I had 9 crystals of space group P4/nmm and wanted one with a maximum zone-centre phonon frequency without LO shift of 140 cm⁻¹, give or take 10 cm⁻¹. Using PET-MAD-S 1.6+D3(BJ) in UPET, I calculated the maximum zone-centre phonon frequency without LO shift for one candidate after another.

For each candidate, the volume per atom is known from earlier calculations. Here are the values.

```
candidate,volume per atom (Å³)
BaO,19.8
LaBiS2O,22.4
BaPbF4,17.3
CaPbF4,15.3
BaBiS2F,24.5
SrPbH4,14.5
SrPbBr4,32.1
CuCl,18.6
KAgTe,29.3
```

Earlier results offer a useful hint for crystals of space group P4/nmm. Those with a larger volume per atom mostly have a lower maximum zone-centre phonon frequency without LO shift, so I chose with that in mind.

I started with BaPbF4, which gives 426 cm⁻¹. The result is above the target, so I picked LaBiS2O, whose volume per atom is larger at 22.4 Å³. It gives 498 cm⁻¹. With LaBiS2O, the value went the wrong way despite the rule of thumb. Clearly the volume per atom is not the whole story, and the search continues. Since the value is too high, I chose KAgTe, with a volume per atom of 29.3 Å³, which is larger. The result is 140 cm⁻¹. That meets the target of 140 cm⁻¹, so this crystal is the one.